### Selecting one of the crystals that contain zirconium by its formation energy

Goal: a formation energy of -3.456 eV/atom, within 0.100 eV/atom. Candidates: 9 crystals that contain zirconium. Method: PBEsol in VASP, one candidate per run.

Here is the volume per atom for each candidate, taken from earlier calculations.

| candidate | volume per atom (Å³) |
|---|---|
| Zr3HfO8 (P4/mmm) | 10.8 |
| ZrTeSe5 (Amm2) | 32.0 |
| BaZrAl2O6 (Imm2) | 10.9 |
| Zr2AlN (R-3m) | 16.1 |
| ZrNb3N4 (R-3m) | 10.8 |
| ZrRuSi2 (Pmc2_1) | 15.6 |
| Sr2ZrHfO6 (P4/m) | 13.6 |
| ZrMnIn2Te4 (I-42m) | 29.5 |
| BaZrSi2 (Amm2) | 24.9 |

For crystals that contain zirconium, a larger volume per atom mostly means a higher formation energy. We use this to choose the next candidate.

We calculate BaZrAl2O6 first. It gives -3.047 eV/atom. Since the result is too high, we choose a crystal with a smaller volume per atom. This is Zr3HfO8, at 10.8 Å³. Its result is -3.546 eV/atom. So the search ends with this crystal, close enough to -3.456 eV/atom.